For TiCdCl6 (single layer), the question was which share of Cl replaced by Br would bring the mean nearest-neighbour distance to 2.4060 Å, within 0.0040 Å. Runs with PET-OMat-S in UPET were made to settle it. The available settings were 0, 16.7, 50, 83.3 and 100 %, and no calculations were made between or beyond them.

The search started with a run at 50 %, which gave 2.4512 Å. As the first value was too high and its trend unknown, a second run was made at 83.3 %, which gave 2.5105 Å. Drawing a straight line through the last two results, we estimated the target at about 25 %. We ran at 16.7 %, the nearest available setting, and obtained 2.4171 Å. That step moved in the right direction but fell short, so we went on to 0 % and obtained 2.4065 Å. This fell within the tolerance, so the search was complete after four runs.